Search over pressure for a target lattice parameter c in Sr2ZrTiO6 (P4/mmm)

We asked at which pressure the lattice parameter c of Sr2ZrTiO6 (P4/mmm) reaches 4.0753 Å, to within 0.0020 Å, and answered this with rigid-ion Morse calculations in LAMMPS 22 Jul 2025. Only the settings 0, 2, 4 and 6 GPa are accessible in these calculations.

Starting at 0 GPa, we obtain 4.1043 Å. At this point the value is too high. It is known that pressure usually shortens the lattice parameters. Following this, we chose 2 GPa, which gives 4.0892 Å.

The linear estimate based on the last two runs is about 3.8 GPa. At 4 GPa, the nearest setting available, the result is 4.0749 Å. This is within the tolerance, so the search is complete.